The aim was to find the biaxial strain in the (0001) plane at which the density of SrCuSb (P6_3/mmc) reached 5.89 g/cm³, within 0.01 g/cm³. This was answered with PBEsol calculations in Quantum ESPRESSO. The set of settings was fixed in advance at 0, +1, +2 and +3 %, so runs could be made at these values only.

A first run at +3 % gave 5.81 g/cm³.

The next setting, +2 %, was chosen on the side indicated by the fact that stretching a crystal usually lowers its density, as the value so far was too low. It gave 5.89 g/cm³.

The value lay within the tolerance, which ended the search.